Here I determine the pressure at which AlRh (CsCl type) reaches a lattice parameter a of 2.9465 Å, within 0.0030 Å, by calculation with PET-OMAD-S in UPET. Runs are only possible at 0, 3, 6 and 12 GPa.

My first calculation is at 0 GPa, and the result is 2.9697 Å. The result is too high. I know that pressure usually shortens the lattice parameters, so the next setting is 3 GPa. It gives 2.9546 Å.

I draw a straight line through the last two results. It meets the target near 4.6 GPa, so I run at 6 GPa, the closest setting, and get 2.9405 Å. No setting meets the tolerance. 3 GPa and 6 GPa are neighbours and bracket the target of 2.9465 Å, yet both miss it. I take 6 GPa as the closest, with 2.9405 Å, and note that linear interpolation puts the target at about 4.7 GPa.